Finding a crystal with a given mean nearest-neighbour distance among crystals with the Heusler structure

Take 15 crystals with the Heusler structure. We look for a mean nearest-neighbour distance of 2.525 Å, with a tolerance of 0.030 Å. We calculate one crystal after another with PET-OMat-S in UPET. Before any run, we have the mean atomic mass of each candidate. It is listed below.

```
candidate	mean atomic mass (u)
GaFe2Co	60.09
ScTaFe2	84.40
TaNbAl2	81.95
TiFe2Sn	69.57
ScInNi2	69.29
MgNi2Sb	65.86
NaLi2P	16.96
MnNi2Si	50.10
Al2CoRu	53.49
ScInPt2	137.48
Ti2VPt	85.44
Sr2NdIn	108.58
Ta2HgMo	164.61
LaMgHg2	141.10
Li2CdPd	58.18
```

Earlier results for crystals with the Heusler structure show a trend. Those with a higher mean atomic mass mostly have a larger mean nearest-neighbour distance. We use this to guide the choice. The first candidate is MgNi2Sb. Its mean nearest-neighbour distance comes out at 2.673 Å. That is too high. So we want a crystal whose mean atomic mass is lower. We take MnNi2Si, with a mean atomic mass of 50.10 u. It gives 2.460 Å. The last two results define a straight line. That line reaches the target near a mean atomic mass of 54.91 u. So we take Al2CoRu, at 53.49 u, and get 2.542 Å. So Al2CoRu is the answer. Its value of 2.542 Å lies within the tolerance.